The search covers 12 crystals that contain oxygen and seeks a minimum direct gap of 6.105 eV, within 0.200 eV, using HSE06@PBE in GPAW for one candidate after another. Before these calculations, a relaxation with r2SCAN+D3(BJ) fixed the crystal structures.

The following table lists the mean atomic mass of each candidate, which is already known.

\begin{tabular}{lrr}
\hline
candidate & structure & mean atomic mass (u) \\
\hline
LiH3CO3 & Pna2\_1 & 8.7 \\
H2SeO3 & P1 & 21.5 \\
AlHO2 & Cmc2\_1 & 15.0 \\
LaIO & P4/nmm & 93.9 \\
NbCl3O & P-42\_1m & 43.1 \\
BaO & P4/nmm & 76.7 \\
Sb2S2O & C2/m & 64.7 \\
Hg4TeSO8 & P2 & 77.9 \\
BiBrO & P4/nmm & 101.6 \\
MgSnO2 & Imma & 43.8 \\
Ge3Sb2O9 & P6\_3/m & 43.2 \\
MgSn5O6 & Cm & 59.5 \\
\hline
\end{tabular}

Earlier results for crystals that contain oxygen show that those with a higher mean atomic mass mostly have a smaller minimum direct gap. This guides the choice of candidates. A calculation for Ge3Sb2O9, the first candidate, gives a minimum direct gap of 4.743 eV. The value is too low, so H2SeO3, with a lower mean atomic mass of 21.5 u, comes next and gives 6.187 eV. After two runs, H2SeO3 reaches the target with a value of 6.187 eV.